**Crystals of space group Cm: finding a match for a target Debye temperature**

Here we have 15 crystals of space group Cm, and we want the one whose Debye temperature is 535.64 K, within 20.00 K. We'll compute Debye temperature candidate by candidate with MACE-MPA-0 in MACE 0.3.16.

For each candidate, the volume per atom is already known from earlier calculations, as shown in the table.

```
candidate	volume per atom (Å³)
GeSnPb5C5	20.24
Fe2Co3Ni6Ru	11.37
Mg5CdSe4S2	26.34
GeSn3Pb4	37.40
GaInBiAs	31.34
Si4GeSn	24.74
Zr2Hf4CN5	11.93
In2GeSnO7	14.33
AlGaInP3	22.72
Sc2TiSnO7	14.15
Ti5GeSnC5	11.83
CuSn5O6	19.84
AlGa4As5	23.58
CoNiCu	11.25
HfTi3VN5	9.87
```

Here's a helpful pattern: among crystals of space group Cm, the volume per atom and the Debye temperature tend to move in opposite directions. A larger volume per atom mostly means a lower Debye temperature. We begin with Mg5CdSe4S2 and get a Debye temperature of 256.47 K. This is too low. A crystal with a smaller volume per atom is next. This is Ti5GeSnC5, with a volume per atom of 11.83 Å³. It gives 562.45 K. From a straight line through the last two results, the target sits at about 13.10 Å³ in volume per atom. Nearest of the remaining candidates is Sc2TiSnO7 (14.15 Å³), which gives 467.72 K. The linear estimate from the last two results says volume per atom should be about 12.49 Å³. We take Zr2Hf4CN5, with 11.93 Å³, the closest left, and get 528.50 K. That's within the tolerance of the target, so we have found our crystal.